This example searches among 14 crystals that contain cobalt. The goal is a density of 4.83 g/cm³, within 0.20 g/cm³. Each run calculates one candidate with PBEsol in the unnamed code.

The mean atomic mass is known in advance for each crystal. Here are the values.

| candidate | mean atomic mass (u) |
|---|---|
| ZrHfCo4Si4 (C2/m) | 62 |
| MnCo5Ni4 (P3m1) | 58 |
| Hf2TiCo3SiGe2 (Pm) | 84 |
| Ti5In2CoN2 (I4/mmm) | 56 |
| Mg4CoNi (C222) | 36 |
| Zn2CdCo6Si3 (Cmmm) | 57 |
| Co2NiIrSi4 (Pm) | 60 |
| Nb4CoS8 (P6_3/mmc) | 53 |
| FeCo (P2_1/m) | 57 |
| TaAlCoPt (P4mm) | 115 |
| CoF2 (rutile) | 32 |
| LiCo2Ge (Heusler) | 49 |
| YCo2Pb2 (I4/mmm) | 124 |
| Co2RuMo (P4/mmm) | 79 |

To choose, we look at earlier results for crystals that contain cobalt. There, a higher density mostly goes with a higher mean atomic mass. For LiCo2Ge, the first candidate, we get 7.78 g/cm³. The value is above the target. The next candidate should have a lower mean atomic mass. We take CoF2, whose mean atomic mass is 32 u. The result is 4.74 g/cm³. This crystal meets the target of 4.83 g/cm³. We stop after two runs.